**A crystal with the chosen volume per atom among crystals that contain bismuth**

Among 14 crystals that contain bismuth, which one reaches a volume per atom of 46.537 Å³, to within 0.700 Å³? Candidates are calculated one by one with r2SCAN+rVV10 in the unnamed code. For all candidates the mean atomic mass is known in advance:

```json
[
  {"candidate": "Ge2BiSbS5", "structure": "R3m", "mean atomic mass (u)": 71},
  {"candidate": "Sc3BiTe2Se4", "structure": "Cm", "mean atomic mass (u)": 91},
  {"candidate": "BiI", "structure": "P6_3/mmc", "mean atomic mass (u)": 168},
  {"candidate": "GeBi2Te4", "structure": "R-3m", "mean atomic mass (u)": 143},
  {"candidate": "AuPdSn6Bi2", "structure": "C2", "mean atomic mass (u)": 143},
  {"candidate": "ScFeBi2O6", "structure": "R3", "mean atomic mass (u)": 61},
  {"candidate": "Ba3Sr3GaBiO2", "structure": "P-4m2", "mean atomic mass (u)": 99},
  {"candidate": "Sr2Bi2Te5", "structure": "P-3m1", "mean atomic mass (u)": 137},
  {"candidate": "Bi2Te3", "structure": "R-3m", "mean atomic mass (u)": 160},
  {"candidate": "LiBiBr2Cl2", "structure": "Cmmm", "mean atomic mass (u)": 74},
  {"candidate": "GeBiSbTe4", "structure": "R3m", "mean atomic mass (u)": 131},
  {"candidate": "ZrTiCo2Bi2", "structure": "P-4m2", "mean atomic mass (u)": 112},
  {"candidate": "Ge2Bi2Te5", "structure": "P-3m1", "mean atomic mass (u)": 133},
  {"candidate": "AlGaBi2", "structure": "P-4m2", "mean atomic mass (u)": 129}
]
```

Among crystals that contain bismuth, the mean atomic mass and the volume per atom have mostly risen together in earlier results: where the mean atomic mass is higher, the volume per atom is usually larger. The search uses this as a guide.

I start with ZrTiCo2Bi2, which gives 18.644 Å³. Since the value is too low, a higher mean atomic mass is needed. Bi2Te3 has 160 u and gives 34.956 Å³. Below target. The next choice is BiI, with a higher mean atomic mass of 168 u, giving 46.175 Å³. That matches the target of 46.537 Å³, and the search stops after three runs.